### Crystal selection by maximum zone-centre phonon frequency without LO shift among crystals that contain palladium

Objective: identify which of 11 crystals that contain palladium has a maximum zone-centre phonon frequency without LO shift of 146.71 cm⁻¹, within 10.00 cm⁻¹. The maximum zone-centre phonon frequency without LO shift is calculated for one candidate at a time with PET-OMat-S in UPET 0.3.1.

Known values of mean atomic mass for all candidates:

```json
[
  {"candidate": "GdPd2P2", "structure": "I4/mmm", "mean atomic mass (u)": 86.4},
  {"candidate": "MnFeNiPd", "structure": "Pmm2", "mean atomic mass (u)": 69.0},
  {"candidate": "MnFe2Ni5Pd4", "structure": "P4mm", "mean atomic mass (u)": 73.8},
  {"candidate": "Mn3Ni2Pd", "structure": "P2/m", "mean atomic mass (u)": 64.8},
  {"candidate": "InAu2Pd", "structure": "P4/mmm", "mean atomic mass (u)": 153.8},
  {"candidate": "Ag5Pd3", "structure": "I4/mmm", "mean atomic mass (u)": 107.3},
  {"candidate": "CaHfPd10", "structure": "P6/mmm", "mean atomic mass (u)": 106.9},
  {"candidate": "CoPdB", "structure": "Fmmm", "mean atomic mass (u)": 58.7},
  {"candidate": "CoPdPtRu", "structure": "Pmmm", "mean atomic mass (u)": 115.4},
  {"candidate": "HfPdTe4", "structure": "P-3m1", "mean atomic mass (u)": 132.6},
  {"candidate": "KEuCu5Pd5", "structure": "Cmm2", "mean atomic mass (u)": 86.7}
]
```

Among crystals that contain palladium, a higher mean atomic mass has mostly gone with a lower maximum zone-centre phonon frequency without LO shift in earlier results. The next candidate is chosen on this basis.

1. Run 1, CoPdPtRu: 216.55 cm⁻¹.
2. The value is too high. HfPdTe4, with its higher mean atomic mass of 132.6 u, is calculated next and yields 189.84 cm⁻¹.
3. Since the value exceeds the target, the search moves to a higher mean atomic mass. InAu2Pd, at 153.8 u, gives 146.92 cm⁻¹.

This crystal is the one sought, and the search ends.